### Minimum direct gap of CdCl2 (R-3m) versus number of layers: search for a target value

The minimum direct gap of CdCl2 (R-3m) should reach 3.58 eV, within 0.02 eV. The number of layers needed for this is found by PBEsol+D3(BJ) calculations in GPAW 26.7.0. All structures had been relaxed with r2SCAN+D3(BJ) before these calculations. Only the settings 1, 2, 3 and 5 layers are accessible to the calculations.

At 3 layers, the first run yields 3.66 eV. Since the value is too high and one point gives no direction, 2 layers is tried next, giving 3.78 eV. The wrong direction was taken. On the other side, 5 layers gives 3.57 eV. The result meets the target of 3.58 eV within tolerance, so the search stops here, after three runs.